Using PBEsol in the unnamed code, I calculate the mean nearest-neighbour distance of 12 crystals that contain nitrogen one at a time until one gives 2.08 Å within 0.02 Å.

The mean atomic mass of each candidate is already known and is listed below.

| candidate | structure | mean atomic mass (u) |
|---|---|---|
| Ti2VMoN2 | Imm2 | 45 |
| Sc3GaInN5 | R3m | 39 |
| Cr2MoCN2 | Amm2 | 40 |
| Si5GeN8 | I-4 | 23 |
| Ta5V5N12 | P321 | 60 |
| Ba3ZnN2O | P4/mmm | 74 |
| TiMoN2 | C2 | 43 |
| Zr2RuN | P6_3/mmc | 74 |
| GaB3P2N2 | Cm | 24 |
| Ta2NbN3 | P-6m2 | 83 |
| TiTaCN | P4/mmm | 64 |
| AlIn2BN4 | Cm | 40 |

For crystals that contain nitrogen, a higher mean atomic mass has mostly gone with a larger mean nearest-neighbour distance in earlier results, and this guided my choice.

I start with Cr2MoCN2, whose mean nearest-neighbour distance comes out at 2.05 Å. That is too low, so I take a crystal with a higher mean atomic mass next: TiMoN2, with 43 u. It gives 2.07 Å. This is the crystal I was looking for.